We have 16 films with (001) faces and want one with a net spin moment per atom of 1.512 μB, give or take 0.070 μB. The net spin moment per atom is obtained from PBEsol calculations in Quantum ESPRESSO, for one candidate after another.

For reference, the table below lists the mean nearest-neighbour distance of every candidate, taken from earlier calculations.

```
candidate      crystal structure                     film  mean nearest-neighbour distance (Å)
MnFe2Co2(001)               C2/m                    8.9 Å                               2.3672
CoNiCu(001)                    –  11 Å, Ni at the surface                               2.4023
Ni(001)                      fcc                    8.7 Å                               2.4142
Co2NiCu2(001)               Immm                   12.4 Å                               2.4149
LaMnSi2(001)                Cmcm                    4.0 Å                               2.5424
Fe(001)                      bcc                   12.9 Å                               2.4123
MnGe(001)                  P2_13                    9.4 Å                               2.4141
FeCoP(001)                  Pnma                   12.9 Å                               2.1635
Co2Rh(001)                  Immm                   11.5 Å                               2.4693
CrO2(001)               P4_2/mnm                    7.2 Å                               1.7752
Fe4Co(001)                I4/mmm                   14.1 Å                               2.4171
CoPd(001)                   C2/m                   13.1 Å                               2.4960
MnAu2(001)                I4/mmm                    4.3 Å                               2.7586
LiFeO2(001)             I4_1/amd                    4.1 Å                               1.9948
Mg2MnB6(001)                C2/m                   18.4 Å                               1.9147
K2MnF4(001)               I4/mmm                    6.6 Å                               2.2884
```

The choice is guided by what earlier results show for films with (001) faces, namely that a larger mean nearest-neighbour distance mostly comes with a larger net spin moment per atom. The first candidate is LaMnSi2(001), with a net spin moment per atom of 0.852 μB. Too low. The next candidate, MnAu2(001), has a larger mean nearest-neighbour distance (2.7586 Å) and gives 1.490 μB. This is the crystal we were looking for, and the search ends here.